### Screening crystals of space group R3 that contain oxygen for a wanted band gap

Among 8 crystals of space group R3 that contain oxygen, one with a band gap of 2.54 eV (tolerance 0.10 eV) is sought. Each candidate is calculated in turn with PBEsol in GPAW 26.7.0 with local orbitals.

Known mean atomic mass of each candidate:

```
candidate,mean atomic mass (u)
AlFeBi2O6,60
Cu2SiPbO6,46
TiZn2SiO6,30
HfZn2SiO6,43
FeRuBi2O6,67
MnAlBi2O6,60
ZrZn2SiO6,35
Fe2BiSbO6,54
```

Earlier results for crystals of space group R3 that contain oxygen show that those with a higher mean atomic mass mostly have a smaller band gap. This guides the choice.

1. The first candidate is Fe2BiSbO6, with a band gap of 0.00 eV.
2. Below the target, so a lower mean atomic mass is needed: TiZn2SiO6, at 30 u, gives 2.56 eV.

The result meets 2.54 eV within the tolerance, and this crystal is the one looked for.